### Searching crystals of space group C2/m that contain sulfur for a given minimum direct gap

Here the goal is a minimum direct gap of 0.643 eV, to within 0.080 eV, among 10 crystals of space group C2/m that contain sulfur. I did the calculations one by one with PBEsol in VASP.

Here is the formation energy for each candidate, taken from earlier calculations:

\begin{tabular}{lr}
\hline
candidate & formation energy (eV/atom) \\
\hline
Pb5Te4S & -0.4055 \\
NaTlSb2S4 & -0.5143 \\
CdSn2PbS4 & -0.4861 \\
Li2YBiS4 & -1.3423 \\
Li2LaBiS4 & -1.3212 \\
Li2ScBiS4 & -1.2848 \\
Sr3Nb4Pb3S16 & -0.9937 \\
Sc2S3 & -1.9691 \\
Pb6TeSe2S3 & -0.5018 \\
Pb7Te2S5 & -0.4734 \\
\hline
\end{tabular}

In earlier results for crystals of space group C2/m that contain sulfur, the ones with a higher formation energy mostly had a smaller minimum direct gap, which is what I used here.

First I calculated Li2LaBiS4 and got 2.219 eV. This is too high, so a crystal with a higher formation energy is next: Pb5Te4S, with −0.4055 eV/atom. It gives 0.545 eV. Fitting a straight line to the last two results, the target should be at a formation energy of roughly −0.4591 eV/atom. The closest remaining candidate is Pb7Te2S5 (−0.4734 eV/atom), which gives 0.240 eV. That result for Pb7Te2S5 goes against the trend, so the formation energy alone doesn't decide it. I continued from this point. To bring the value up, NaTlSb2S4 is chosen for its lower formation energy (−0.5143 eV/atom). Result: 0.665 eV. So NaTlSb2S4, at 0.665 eV, meets the target of 0.643 eV after four runs.